# Matching a target phonon-limited resistivity at 300 K within crystals that contain tantalum

Among 12 crystals that contain tantalum, the aim is to find one whose phonon-limited resistivity at 300 K is 21.6 μΩ cm, within 2.0 μΩ cm. Each candidate is calculated in turn with PBEsol using the unnamed plane-wave code.

Earlier calculations give the Drude plasma energy of each candidate, as listed below.

<table>
<tr><th>candidate</th><th>structure</th><th>Drude plasma energy (eV)</th></tr>
<tr><td>ZrHfTa2Si2</td><td>Fmm2</td><td>4.00</td></tr>
<tr><td>TaWSi2Ge2</td><td>Cmmm</td><td>4.38</td></tr>
<tr><td>ZrTaC2</td><td>P4/mmm</td><td>6.36</td></tr>
<tr><td>TaB2</td><td>I4_1/amd</td><td>8.79</td></tr>
<tr><td>TaNbMo</td><td>P3m1</td><td>7.60</td></tr>
<tr><td>Ta5W</td><td>Cmmm</td><td>7.46</td></tr>
<tr><td>TaAlIr2</td><td>P4/mmm</td><td>6.76</td></tr>
<tr><td>HfTaCN</td><td>P3m1</td><td>3.88</td></tr>
<tr><td>TaWSi</td><td>Ima2</td><td>4.26</td></tr>
<tr><td>Ta5Mo</td><td>Cmmm</td><td>7.07</td></tr>
<tr><td>Ta2MoN3</td><td>P-6</td><td>4.25</td></tr>
<tr><td>Ta3Ru2W</td><td>P4/mmm</td><td>3.94</td></tr>
</table>

In earlier results for crystals that contain tantalum, Drude plasma energy and phonon-limited resistivity at 300 K have mostly moved in opposite directions, a higher Drude plasma energy going with a lower phonon-limited resistivity at 300 K. This helps decide which candidate to try.

First, ZrTaC2 is calculated. Its phonon-limited resistivity at 300 K is 16.8 μΩ cm.

Since the value is too low, the search turns to a lower Drude plasma energy, choosing TaWSi2Ge2 (4.38 eV). It gives 13.2 μΩ cm.

This step, to TaWSi2Ge2, went against the rule of thumb and away from the target. The Drude plasma energy is therefore not everything, and the search continues. Since the value is too low, the search turns to a lower Drude plasma energy, choosing HfTaCN (3.88 eV). It gives 23.0 μΩ cm.

This is the crystal the search was looking for, found after three runs.